### Finding a target band gap among crystals that contain tellurium

Goal: pick, from 12 crystals that contain tellurium, a crystal with a band gap of 0.29 eV within 0.05 eV. The band gap comes from PBEsol runs in Quantum ESPRESSO 7.5, one candidate at a time.

The table below lists the formation energy of each candidate from earlier calculations.

| candidate | formation energy (eV/atom) |
|---|---|
| TiTeO4 (Cmmm) | -1.93 |
| Ge4SnTe4Se (Cm) | -0.15 |
| Mg3Te2Se (I-4m2) | -0.94 |
| AlInTe2 (I4/mcm) | -0.34 |
| Bi4Te3 (R-3m) | -0.16 |
| Pb4TeSeS2 (Fmm2) | -0.45 |
| MgZn2Te3 (P3m1) | -0.52 |
| InAuTe2 (R3m) | -0.12 |
| CrCuTe2 (P4/mmm) | 0.09 |
| BaPTe3 (P2_1/c) | -0.69 |
| Zn4HgTe5 (R3m) | -0.32 |
| HgPbTe2 (P3m1) | -0.09 |

Within crystals that contain tellurium, a higher formation energy mostly means a smaller band gap, as earlier results show. This trend steers the selection.

Starting with CrCuTe2, we obtain 0.00 eV. Below target. Next comes Ge4SnTe4Se, with a lower formation energy (-0.15 eV/atom), and the result is 0.27 eV. This crystal satisfies the target of 0.29 eV within the tolerance, and the search closes after two runs.